Ga3In2As5 (C2): setting the band gap by way of the share of Ga replaced by Al

We want the share of Ga replaced by Al at which Ga3In2As5 (C2) has a band gap of 0.444 eV, give or take 0.040 eV. To find it we run PBE+D3(BJ) calculations with GPAW 26.7.0. The crystal structures were relaxed beforehand with PBEsol, and these calculations start from those structures. We're limited here, because the only settings available for a run are 0, 33.3, 66.7 and 100 %.

Our opening run at 0 % yields 0.149 eV. An extreme setting was tried first, and its value is too low. The search therefore moves to the remaining side, starting with 33.3 %, which yields 0.458 eV. This lands close enough to 0.444 eV, so we are done after two runs.